Among 10 crystals of three elements, the one with a minimum direct gap of 4.3 eV, within 0.1 eV, is sought. The minimum direct gap is calculated for one candidate at a time with HSE06@PBE in GPAW 26.7.0. The geometries were not relaxed in these calculations but had been optimized earlier with LDA. The table below summarizes the mean atomic mass of each candidate, which does not need to be calculated.

| candidate | structure | mean atomic mass (u) |
|---|---|---|
| ZnIn2S4 | spinel | 60.5 |
| ZrHfSe4 | P-4m2 | 97.6 |
| MgZn2O3 | Imm2 | 33.8 |
| MgZnO2 | R-3m | 30.4 |
| Sr2CaF6 | P-3m1 | 36.6 |
| Al3BN4 | P3m1 | 18.5 |
| Si5SnC6 | P3m1 | 27.6 |
| Li2InCl5 | I4/m | 38.2 |
| Zn2GeS4 | I-42m | 47.4 |
| Ta3NbO10 | Pm | 56.8 |

Among crystals of three elements, earlier results indicate that the minimum direct gap is mostly smaller where the mean atomic mass is higher. This trend was used in selecting candidates.

1. The first candidate is Sr2CaF6, for which a minimum direct gap of 9.5 eV is obtained.
2. Since the value is too high, the search moves to a higher mean atomic mass. For ZrHfSe4, with 97.6 u, 1.2 eV is obtained.
3. A crystal with a lower mean atomic mass is required because the result lies below the target. ZnIn2S4, with a mean atomic mass of 60.5 u, is calculated next and gives 2.6 eV.
4. As the value falls short of the target, a candidate with a lower mean atomic mass is chosen, namely Zn2GeS4 (47.4 u), which yields 3.6 eV.
5. From a linear estimate, a mean atomic mass of about 38.2 u is expected to give the target. The calculation is therefore performed for Li2InCl5 (38.2 u), the closest remaining candidate, giving 4.3 eV.

This crystal is thus the one sought, and no further candidates were calculated. In total, five runs were made.